**Matching a wanted formation energy within crystals that contain lithium**

We search 12 crystals that contain lithium for a formation energy of -1.89 eV/atom, within 0.05 eV/atom. Each candidate is calculated in turn with PBEsol in the unnamed plane-wave code. The mean nearest-neighbour distance of each candidate is known from earlier calculations. The values are listed below.

| candidate | mean nearest-neighbour distance (Å) |
|---|---|
| Li2CdGeS4 (Pmn2_1) | 2.30 |
| Li2S (Pn-3m) | 2.25 |
| Li3CrS4 (P-43m) | 2.23 |
| LiGaAu (half-Heusler) | 2.60 |
| LiInW2O6 (Fm-3m) | 2.12 |
| LiAu8 (I4/mmm) | 2.82 |
| Li6ZnAg (R-3m) | 2.75 |
| LiMgBi (half-Heusler) | 2.81 |
| Li2H6SeSO10 (P1) | 1.33 |
| LiMg2P2 (I4/mmm) | 2.63 |
| LiPd2Ge (Heusler) | 2.59 |
| Li2TaNbN2Cl2 (P3m1) | 2.23 |

Earlier work on crystals that contain lithium shows a trend. A larger mean nearest-neighbour distance mostly comes with a higher formation energy. The next candidate is chosen with this in mind.

The first candidate is Li2S. Its formation energy comes out at -1.00 eV/atom. The result is too high. We turn to a smaller mean nearest-neighbour distance and choose LiInW2O6 (2.12 Å). It yields -1.86 eV/atom. This meets the target of -1.89 eV/atom, so the search ends here.